We have 11 films that contain silicon, and we want the one whose ionisation energy comes to 8.2 eV, give or take 0.2 eV. Each candidate gets its own HSE06 calculation in VASP. The crystal structures were relaxed beforehand with r2SCAN, and these calculations start from those structures.

The table below lists the band gap for each candidate, taken from earlier calculations.

```
candidate       crystal structure              film  band gap (eV)
Si2GeN4(010)               P2_1/m             7.4 Å           2.27
CrSi2(0001)                P6_422            10.5 Å           0.46
SnSiO4(110)                C222_1            15.4 Å           4.41
SiC(10-10)               wurtzite  13.3 Å, H-capped           3.57
CuSiAsS(11-20)                R3m             7.5 Å           1.26
Ba2Si(111)           antifluorite             4.6 Å           0.45
BSi2As(110)                 I-42d             3.6 Å           0.73
TiSiC2(11-20)                P3m1             6.5 Å           1.61
ZnSiO3(11-20)                 R3m             7.8 Å           4.62
Cu2SiSe3(010)                  Cc            17.4 Å           1.18
HfSiO4(100)               P-42_1m             9.0 Å           6.38
```

Among films that contain silicon, earlier results show that a larger band gap mostly comes with a higher ionisation energy. This guides which candidate we try next. First up is Ba2Si(111), with an ionisation energy of 2.3 eV. With the value below the target, HfSiO4(100) is tried next for its larger band gap of 6.38 eV. The result is 8.6 eV. The result exceeds the target, so a smaller band gap is needed. ZnSiO3(11-20) has 4.62 eV and gives 8.2 eV. So this crystal is the one we wanted, and we are done.